Among 13 crystals of two elements, one with a longitudinal speed of sound of 10.681 km/s within 0.200 km/s is sought. Candidates are calculated one after the other with r2SCAN using VASP.

Values of the mean nearest-neighbour distance, obtained in earlier calculations, are available for all candidates and are given below.

\begin{tabular}{lrr}
\hline
candidate & structure & mean nearest-neighbour distance (Å) \\
\hline
SiC & P-6m2 & 1.768 \\
SiGe & P6\_3mc & 2.394 \\
MnSi2 & P4/mmm & 2.331 \\
MgO & zinc blende & 1.974 \\
YP & rock salt & 2.841 \\
AlN & P6\_3/mmc & 1.900 \\
Au4W & I4/m & 2.831 \\
TiAs & P6\_3/mmc & 2.561 \\
ScTi & Pmma & 2.931 \\
KB6 & Pm-3m & 1.879 \\
TaSi & Cmmm & 2.585 \\
NbN & I4\_1md & 2.235 \\
MnAl2 & P4/mmm & 2.521 \\
\hline
\end{tabular}

Earlier results for crystals of two elements show that those with a larger mean nearest-neighbour distance mostly have a lower longitudinal speed of sound. This tendency guides the choice of candidates here.

For NbN, the first crystal considered, the longitudinal speed of sound comes out as 8.981 km/s.

Since the result falls short of the target, the next candidate is chosen with a smaller mean nearest-neighbour distance. This is MgO, with a mean nearest-neighbour distance of 1.974 Å, and its calculation yields 8.227 km/s.

The result for MgO moved away from the target, contrary to the rule of thumb, which shows that the mean nearest-neighbour distance is not the only factor. To raise the result, a candidate with a smaller mean nearest-neighbour distance is selected, namely SiC (1.768 Å). It yields 11.954 km/s.

A linear estimate from the last two results puts the target near a mean nearest-neighbour distance of 1.838 Å. The closest remaining candidate is KB6 (1.879 Å), which yields 11.203 km/s.

A straight line through the last two results places the target at a mean nearest-neighbour distance of about 1.956 Å. Of the remaining candidates, AlN comes nearest, with 1.900 Å, and it gives 10.797 km/s.

AlN meets the target with 10.797 km/s, after five runs.